### Selecting from crystals of space group P4/nmm by volume per atom

Target: a volume per atom of 12.46 Å³, within 1.00 Å³, among 14 crystals of space group P4/nmm. Candidates are computed one by one using PBE in VASP.

The known mean atomic mass of each candidate:

| candidate | mean atomic mass (u) |
|---|---|
| NaH | 12 |
| CdH2 | 38 |
| Rb2H | 57 |
| ZrSiS | 50 |
| BI | 69 |
| Rb2Sb | 98 |
| HfBF | 69 |
| TaSi | 105 |
| CsAs2 | 94 |
| AsTe2 | 110 |
| SnTe | 123 |
| ZrF | 55 |
| BaS | 85 |
| Sn3O2 | 78 |

Among crystals of space group P4/nmm, a higher mean atomic mass has mostly gone with a larger volume per atom in earlier results. The choice follows this.

The first candidate is ZrF, with a volume per atom of 15.49 Å³.

Since the value is too high, we pick ZrSiS with its lower mean atomic mass (50 u) and obtain 17.08 Å³.

The result for ZrSiS went against the expected trend, so factors besides the mean atomic mass matter. The search goes on. Since the value is too high, we pick CdH2 with its lower mean atomic mass (38 u) and obtain 12.10 Å³.

The result is within tolerance, so this is the crystal sought, and the search ends after three runs.